For Ba2TaBiO6 (Fm-3m), we look for the strain along [111] under uniaxial stress at which the mean nearest-neighbour distance comes to 2.2230 Å, within 0.0007 Å. Each run is a calculation with AM05 in Quantum ESPRESSO 7.5. Calculations are available only at the following settings: 0, +1, +2 and +3 %.

Our starting point is 0 %, which gives 2.2318 Å.

Since the first run already sat at one end of the range of settings and its value was too high, the remaining candidates all lie on one side of it. Of these, +2 % comes next, and it gives 2.2232 Å.

The result lies within the tolerance, so no further runs are needed.